Screening of crystals of space group P4/mmm for a target effective hole mass

The aim of this search is to identify, among 14 crystals of space group P4/mmm, one whose effective hole mass equals 0.21 mₑ to within 0.04 mₑ. Each candidate was calculated individually with VASP at the LAK level. Prior to these calculations, the geometries were optimised with PBEsol.

Each candidate's band gap is already known from earlier calculations, and the values are tabulated as follows.

```
candidate,band gap (eV)
CsSnBrCl2,0.72
CaLi4Se2I2,2.91
Cs3I2Br,4.48
ZrTiPb2O6,2.20
La2ScAlO6,3.53
CaPb3Se2S2,0.82
Ca2TiSnO6,2.46
CsSnI2Br,0.35
SrLi4Se2I2,2.50
NaInICl,1.17
YScN2,0.59
Li4PbSe2I2,1.36
Sr2NbBiO6,0.31
BaLi4Se2I2,1.78
```

Previous results for crystals of space group P4/mmm show a general tendency for the effective hole mass to be larger when the band gap is larger, and candidates were chosen with this in mind. The first calculation, for BaLi4Se2I2, yields an effective hole mass of 0.86 mₑ. Being above the target, this result points to a smaller band gap. Sr2NbBiO6, with 0.31 eV, was therefore calculated next and gives 0.21 mₑ. This crystal is therefore the one sought, and the search ends here.